## Finding the pressure that gives PaBa2YO6 (Fm-3m) a chosen mean nearest-neighbour distance

Here the pressure serves as the setting to be tuned. The goal is a mean nearest-neighbour distance of 2.3475 Å for PaBa2YO6 (Fm-3m), within 0.0020 Å, as calculated with PET-MAD-S 1.6 in UPET 0.3.1. Only the settings 0, 2.5, 5 and 10 GPa are accessible in the calculations.

At 0 GPa, the result is 2.3615 Å. The value obtained so far was too high. It is known that pressure usually brings the atoms closer together. The next run therefore used 5 GPa, on the side this points to. It gave 2.3363 Å.

A straight line through the last two runs reaches the target at about 2.8 GPa. The nearest available setting is 2.5 GPa, which gives 2.3484 Å. The result meets the target of 2.3475 Å within the tolerance. No further run is needed, and the search ends after three runs.